# Search over biaxial strain in the (11-20) plane for a target mean nearest-neighbour distance in SiGe2Pb (R3m)

We search for the biaxial strain in the (11-20) plane at which the mean nearest-neighbour distance of SiGe2Pb (R3m) reaches 2.4726 Å within 0.0020 Å, computing each run with PBE in VASP. We restrict the calculations to the settings -3, -2, -1 and 0 %, since the setup admits no others.

Starting at 0 %, we find 2.5132 Å.
So far the value is too high. We know that stretching a crystal usually moves its atoms apart. The next run therefore uses -2 % and returns 2.4850 Å.
Drawing a straight line through the last two results, we expect the target at about -2.9 %. The run at -3 %, the nearest setting, yields 2.4721 Å.
The value falls within the tolerance. We stop the search.

Below we list the runs described so far, one row per run, in order of execution.

| strain (%) | mean nearest-neighbour distance (Å) |
|---|---|
| 0 | 2.5132 |
| -2 | 2.4850 |
| -3 | 2.4721 |